## Finding a given Debye temperature among crystals of three elements

The aim is to identify, among 13 crystals of three elements, a crystal with a Debye temperature of 143 K within 10 K, calculating the Debye temperature of one candidate after another with CHGNet 0.3.0 in the chgnet package. Values of the volume per atom from earlier calculations are available for all candidates and are shown below.

| candidate | structure | volume per atom (Å³) |
|---|---|---|
| GaIn3N4 | R3m | 15.0 |
| ZnCoO2 | Cm | 12.4 |
| Ba2HfO4 | I4/mmm | 17.2 |
| Cs2NiF6 | Fm-3m | 20.5 |
| Mn4ZnO8 | C2/m | 11.9 |
| Mg3CdO4 | Pm-3m | 11.0 |
| CrMoO6 | P4/mmm | 13.3 |
| Cd5CoO6 | P3m1 | 16.3 |
| GaInN2 | P3m1 | 13.8 |
| AlIn3N4 | R3m | 14.7 |
| MnCuSb | half-Heusler | 18.6 |
| HfGeO4 | Pmn2_1 | 11.2 |
| ScNiSb | half-Heusler | 19.2 |

For crystals of three elements, earlier calculations indicate that where the volume per atom is larger, the Debye temperature is mostly lower. This trend steers the search.

1. The search opens with ZnCoO2, for which the result is 313 K.
2. Since the result lies above the target, the next candidate should have a larger volume per atom. The crystal Cd5CoO6, with 16.3 Å³, gives 253 K.
3. As the result is too high, the search moves to a larger volume per atom and takes MnCuSb (18.6 Å³), which comes out at 159 K.
4. By a linear estimate from the last two results, the target corresponds to a volume per atom near 19.0 Å³. The closest remaining candidate is ScNiSb (19.2 Å³), which yields 136 K.

With this the result falls inside the tolerance, which identifies the crystal that was looked for.